At which biaxial strain in the (10-10) plane does the in-plane stress of MoP (WC type) reach −5.0 GPa, to within 0.9 GPa? Calculations with vdW-DF-cx in Quantum ESPRESSO 7.5 can answer that. The search is confined to -2, -1, +1 and +2 %, as these are the only settings at which runs can be made.

A first calculation is made at +1 %. It returns 4.6 GPa. It is well established that more stretching needs more tensile stress. Given that the current value is too high, −1 % is the natural next choice, and it yields −4.9 GPa. That is within the tolerance, so the search ends after two runs.